Calculations with r2SCAN, run in VASP, can tell us at which pressure the mean nearest-neighbour distance of Ta6NbC7 (R-3m) comes to 2.2125 Å, within a tolerance of 0.0010 Å. The calculations can only be carried out at a fixed set of settings, namely 0, 3, 6, 9 and 12 GPa.

The first run, at 6 GPa, gives 2.2186 Å.

It is known that pressure usually brings the atoms closer together. Because the result obtained so far is too high, the next run uses 12 GPa, and it yields 2.2069 Å.

Drawing a straight line through the two most recent results points to about 9.1 GPa. We take the closest setting, 9 GPa, and get 2.2127 Å.

With this, the target of 2.2125 Å is met within the tolerance, and no further runs are needed.